This section determines the biaxial strain in the (0001) plane at which the density of Al2O3 (R-3) equals 3.838 g/cm³ to within 0.020 g/cm³, using SevenNet-0 calculations in SevenNet. Runs can be performed at -4.5, -3, -1.5 and 0 % and at no other settings.

The initial run is made at 0 % and yields 3.692 g/cm³. The current value is too low. It is known that stretching a crystal usually lowers its density. The search therefore moves to -3 %, which yields 3.871 g/cm³. Since the results at -3 % and 0 % bracket the target, an intermediate setting, -1.5 %, is chosen next. The value there is 3.780 g/cm³. The target, 3.838 g/cm³, lies between the results for -3 % and -1.5 %, which are neighbouring settings, but neither result is within the tolerance. The closest is -3 %, with 3.871 g/cm³. A linear interpolation between the two results reaches the target at about -2.5 %.

A complete record of the runs described above, in the order in which they were made, is given in the following table.

| strain (%) | density (g/cm³) |
|---|---|
| 0 | 3.692 |
| -3 | 3.871 |
| -1.5 | 3.780 |